For CaF2 (fluorite), the share of Ca replaced by Cd is to be found at which the band gap equals 6.0 eV within 0.4 eV. Runs are made with PBEsol in VASP. The available settings are restricted to 0, 25, 50, 75 and 100 %.

The initial run is carried out at 50 % and gives 4.1 eV. The value is below the target, and the direction of change is not yet known, so 100 % is tried next. It gives 2.9 eV. The change moved the value away from the target. A run on the other side, at 0 %, gives 7.2 eV. On a straight line through the last two results the target lies near 28 %. This is approximated by 25 %, which gives 5.0 eV. Although the target of 6.0 eV lies between the results for the adjacent settings 0 % and 25 %, both results are outside the tolerance, and the search is closed without a match. The closest value, 5.0 eV, is obtained at 25 %. Interpolating linearly between the two results gives about 14 % for the target.